Picking one of the crystals of space group P3m1 by its mean nearest-neighbour distance

Among 12 crystals of space group P3m1, one with a mean nearest-neighbour distance of 2.4173 Å is wanted. Results within 0.0100 Å count as a match. The mean nearest-neighbour distance comes from SevenNet-l3i5+D3(BJ) calculations in SevenNet 0.13.0, done for one candidate after another.

The mean atomic mass does not need to be calculated. The table lists it for every candidate.

| candidate | mean atomic mass (u) |
|---|---|
| GaInSb2 | 107.02 |
| Zn3PbTe4 | 114.22 |
| Zr2Se3S | 75.24 |
| Ga2SeS | 62.62 |
| Zn2PBr | 60.41 |
| SnSeS | 76.58 |
| Ga3InS4 | 56.53 |
| Mo2SeS3 | 61.18 |
| Cd3HgSe2S2 | 94.99 |
| ZnCd2Te3 | 112.17 |
| Mo4Se7S | 80.72 |
| CdPb2I6 | 143.13 |

We use a trend to guide the search. For crystals of space group P3m1, earlier results link a higher mean atomic mass to a larger mean nearest-neighbour distance in most cases. The search begins with Cd3HgSe2S2. Its mean nearest-neighbour distance is 2.5870 Å. The value lies above the target. A crystal with a lower mean atomic mass is therefore next. This is Zr2Se3S, at 75.24 u. The result is 2.6506 Å. With Zr2Se3S, the search moved in the wrong direction. This goes against the rule of thumb. Other things besides the mean atomic mass must matter. The next step follows. Since the value is too high, the search moves to a lower mean atomic mass. The next candidate is Ga3InS4, with 56.53 u. It gives 2.3904 Å. The last two results define a straight line. On this line, the target lies at a mean atomic mass of about 58.46 u. The next candidate is Zn2PBr, with 60.41 u. It gives 2.3763 Å. The result for Zn2PBr is further from the target than before. The rule of thumb predicted the opposite. So the mean atomic mass does not explain everything. The search continues from here. Since the value is too low, the search moves to a higher mean atomic mass. The next candidate is Ga2SeS, with 62.62 u. It gives 2.4123 Å. The target of 2.4173 Å is met within the tolerance. The search over crystals took five runs.